Finding the biaxial strain in the (001) plane that gives InTe (rock salt) the wanted volume per atom

The aim here is to find the biaxial strain in the (001) plane at which the volume per atom of InTe (rock salt) reaches 28.427 Å³, within 0.040 Å³. The calculations use LDA in GPAW 26.7.0. Calculations were possible only at -1, -0.5, 0, +0.5 and +1 %.

Our first run is at 0 %, and it comes out at 28.066 Å³. The value so far is too low. Since stretching a crystal usually gives it more volume, the next setting should lie on the side that corrects this, so we try +1 %, which gives 28.450 Å³.

With this result inside the tolerance, we can stop the search. From interpolation between the runs, exactly 28.427 Å³ corresponds to roughly +0.940 %.